### Tuning the mean nearest-neighbour distance of BN (zinc blende) by pressure

Task: find the pressure at which BN (zinc blende) has a mean nearest-neighbour distance of 1.5650 Å (tolerance 0.0005 Å). Method: PBE, in CP2K. Runs can be made only at 0, 2, 4, 6 and 8 GPa.

First result, at 0 GPa, is 1.5709 Å.
Result so far: too high. Known relation: pressure usually brings the atoms closer together. Next setting accordingly: 2 GPa. Value: 1.5681 Å.
Estimate (straight line, last two runs): 4.2 GPa. Available setting closest to it: 4 GPa, with 1.5653 Å.
The result lies within the tolerance around the target 1.5650 Å. The search stops after three runs.